Search over biaxial strain in the (111) plane for a wanted volume per atom of BaB6 (Pm-3m)

It was to be found at which biaxial strain in the (111) plane the volume per atom of BaB6 (Pm-3m) comes to 10.95 Å³, within 0.04 Å³. For this, calculations were run with PBEsol in Quantum ESPRESSO 7.5. The settings at which runs are possible are limited to -1.5, 0, +1.5 and +3 %.

The first run, at −1.5 %, gave 10.71 Å³. So far the value is too low. The next setting, +1.5 %, was picked on the side indicated by the fact that stretching a crystal usually gives it more volume, and it gave 11.19 Å³. A straight line through the last two runs reaches the target at about 0.0 %. The nearest available setting, 0 %, was run next and gave 10.94 Å³. This lies within the tolerance, and the search was stopped after three runs.

For reference, the runs are collected in the table below, in order of execution.

| strain (%) | volume per atom (Å³) |
|---|---|
| −1.5 | 10.71 |
| 1.5 | 11.19 |
| 0 | 10.94 |